**Finding the biaxial strain in the (001) plane that gives WMo3Te8 (Pm) a target density**

We determine the biaxial strain in the (001) plane at which WMo3Te8 (Pm) has a density of 8.35 g/cm³. The tolerance is 0.02 g/cm³. Calculations use PBE+D3(BJ) as implemented in VASP. Calculations are available only at -1.5, 0, +1.5 and +3 %.

At 0 %, the first calculation yields 8.48 g/cm³.

The result to date is too high. The next step follows from the fact that stretching a crystal usually lowers its density. Setting +3 % gives 8.21 g/cm³.

A straight line through the last two runs reaches the target near +1.4 %. The nearest available setting is +1.5 %. It gives 8.35 g/cm³.

The search is complete after three runs, as this result lies within the tolerance.